We want the pressure at which the density of P3N5 (Imm2) comes to 3.76 g/cm³, give or take 0.01 g/cm³, and we are finding it with rev-vdW-DF2 in CP2K 2026.2. Runs are only possible at 0, 2, 4 and 6 GPa.

At 0 GPa, the starting point, the result is 3.59 g/cm³. So far the result is too low. Since pressure raises the density, we moved to 4 GPa next, and that gave 3.70 g/cm³. A linear estimate from the last two runs points to about 6.2 GPa. The nearest available setting is 6 GPa, and it gives 3.75 g/cm³. That is within the tolerance, so the search ends here after three runs.